Here is the question. At which share of S replaced by Se does the volume per atom of Sn2Pb3S5 (C2/m) reach 27.571 Å³, within 0.100 Å³? We answer it with PBEsol calculations in VASP. There are runs at 0, 40, 60, 80 and 100 %. Those are the only settings we can use.

Start with 40 %. The value comes out at 25.939 Å³. This falls short. One run cannot show the direction, so we check 0 %. It gives 24.867 Å³. That step went the wrong way. So we go to the other side, to 80 %. It gives 26.998 Å³. The trend is right. We just need more of it, so we run at 100 %. That gives 27.558 Å³. That is close enough to the target. The search took four runs.